## Target elastic constant C12 among crystals of space group P3m1 that contain carbon

Which of 13 crystals of space group P3m1 that contain carbon has an elastic constant C12 of 86.3 GPa, within 4.0 GPa? The elastic constant C12 is calculated with PET-OMAD-S in UPET 0.3.1, one candidate at a time. The formation energy of each candidate is known from earlier calculations and is listed below.

```
candidate	formation energy (eV/atom)
HfVWC3	-0.475
GePb5C4	1.308
Zr2NbCN2	-1.487
Ta2Nb2CN	-0.784
TaGeSnC	0.641
Ta4NbWC6	-0.533
TiMoC	-0.555
TaSi3Ge3C	0.187
Nb2MoCN2	-0.733
HfNbWC3	-0.537
HfTaWC3	-0.561
ZrSi2SnC2	0.266
NbSi2SnC2	0.366
```

The choice of candidates follows a trend seen in earlier results for crystals of space group P3m1 that contain carbon, where a higher formation energy mostly goes with a lower elastic constant C12.

Candidate 1 is HfTaWC3, and the result is 175.9 GPa. With the result too high, the search turns to a higher formation energy. GePb5C4, with 1.308 eV/atom, gives 54.6 GPa. A linear estimate based on the last two results points to a formation energy of about 0.820 eV/atom, and TaGeSnC, the nearest remaining candidate at 0.641 eV/atom, yields 88.9 GPa. The search ends here, since this crystal meets the target within the tolerance.